**Finding a crystal with the wanted electron affinity among sheets that contain selenium**

We look for a crystal with an electron affinity of 3.85 eV, give or take 0.04 eV, among 12 sheets that contain selenium. The electron affinity is computed for one candidate after another, with rev-vdW-DF2 in VASP 6.6.1.

From earlier calculations, the band gap is already known for every candidate:

| candidate | form | band gap (eV) |
|---|---|---|
| MgIn2Se4 | 2 layers | 0.46 |
| Sc2Te2Se | single layer | 0.25 |
| Ge2Bi2Se5 | single layer | 0.69 |
| Sc2Ge2Se5 | single layer | 0.95 |
| Sb6Te7Se2 | 2 layers | 0.36 |
| BiSbTeSe2 | single layer | 0.86 |
| Ti2Tl2AsPSe10 | 2 layers | 0.81 |
| MnGeP2Se6 | single layer | 0.66 |
| HfTiSe2S2 | single layer | 0.00 |
| GeSnTeSe | 4 layers | 0.62 |
| CdPSe3 | single layer | 1.30 |
| WSe2 | turned 180°, Se over a hollow | 1.42 |

Past results for sheets that contain selenium point the way: a larger band gap has mostly come with a smaller electron affinity, and the choice follows from that. We start with Ge2Bi2Se5, which gives an electron affinity of 5.02 eV. The result is too high, so the next band gap should be larger. WSe2 has 1.42 eV. It gives 3.86 eV. This is the crystal we were looking for, so the search stops here.